Tuning the transverse speed of sound of KCl (rock salt) through the share of Cl replaced by F

My goal was a transverse speed of sound of 2.27 km/s for KCl (rock salt), within 0.02 km/s, by adjusting the share of Cl replaced by F. I did the calculations in VASP 6.6.1 at the PBEsol level. Of all the settings, only 0, 25, 75 and 100 % are open to me for runs.

My first run, at 25 %, gave 2.30 km/s. That is too high, and from one run I couldn't tell which way to go, so I tried 75 % next. It gave 2.51 km/s. This made things worse, so I went the other way, to 0 %, and found 2.22 km/s. I could not find a setting within the tolerance. The target, 2.27 km/s, lies between what I got for 0 % and for 25 %, which are next to each other in the list. 25 % is closer, with 2.30 km/s, and linear interpolation suggests the target would be reached near 16 %.